Finding the pressure that gives FeO (rock salt) a set shortest interatomic distance

PBEsol calculations in the unnamed plane-wave code are used to find the pressure at which FeO (rock salt) has a shortest interatomic distance of 2.125 Å, to within 0.001 Å. Only the settings -1, 0, 4.2, 18, 30, 45 and 60 GPa are open for runs.

First run at 60 GPa: 1.963 Å.
Current value: too low. It is known that pressure usually brings the atoms closer together. This points to 18 GPa as the next setting, and it gives 2.067 Å.
Drawing a straight line through the last two results gives about −5.4 GPa. −1 GPa is the nearest setting and yields 2.126 Å.
This meets the target within the tolerance, and no further runs are needed.